# Finding the share of P replaced by As that gives ZnSiP2 (I-42d) a target Debye temperature

We determine the share of P replaced by As at which ZnSiP2 (I-42d) has a Debye temperature of 456.07 K. The tolerance is 7.00 K. Calculations use PBEsol as implemented in VASP 6.6.1. Calculations are available only at 0, 25, 50, 75 and 100 %.

We begin with 100 %, which gives 364.46 K. The first run used a setting at one end of the range and gave a value that is too low. Only settings on one side remain. The next run therefore uses 50 %, which gives 420.40 K. Fitting a straight line to the last two points gives roughly 18 %. The nearest setting we can use is 25 %. It returns 456.78 K. The target, 456.07 K, is thus met within the tolerance. In total the search took three runs.